### CuAuSn2 (P-3m1): finding the strain along [1-100] under uniaxial stress that gives a chosen uniaxial stress

For CuAuSn2 (P-3m1), the uniaxial stress depends on the strain along [1-100] under uniaxial stress. Runs with PBE in GPAW 26.7.0 are used to find where it equals 0.5 GPa, within 0.1 GPa. The available runs are limited to -1.5, -0.75, +0.75 and +1.5 %.

A first calculation at −0.75 % gives −0.2 GPa. The current value is too low. Since more stretching needs more tensile stress, the setting should move accordingly. The next run uses +0.75 %. Its value is 0.2 GPa.

By a linear estimate, the target lies at about +1.87 %. The closest setting we can use is +1.5 %, which gives 0.6 GPa. This meets the target of 0.5 GPa within the tolerance. The search stops after three runs.